Calculations with PET-MAD-S 1.6 in UPET are used to determine the pressure at which WMoO6 (P4mm) has a maximum zone-centre phonon frequency without LO shift of 1042.9 cm⁻¹, within 4.0 cm⁻¹. Runs can be carried out at 0, 3, 6 and 9 GPa, and at no other settings.

A first calculation is made at 0 GPa and gives 992.1 cm⁻¹. Because the opening run at the extreme end of the range already produced a value below the target, the search could move in one direction only. At 6 GPa the result was 1033.2 cm⁻¹. Although the last step went the right way, it fell short, so the next run is made further on at 9 GPa. It yields 1053.5 cm⁻¹. The target 1042.9 cm⁻¹ falls between the results for 6 GPa and 9 GPa, which are adjacent settings. Both miss the tolerance. Closest: 6 GPa, at 1033.2 cm⁻¹. A straight line between the two results crosses the target near 7.4 GPa.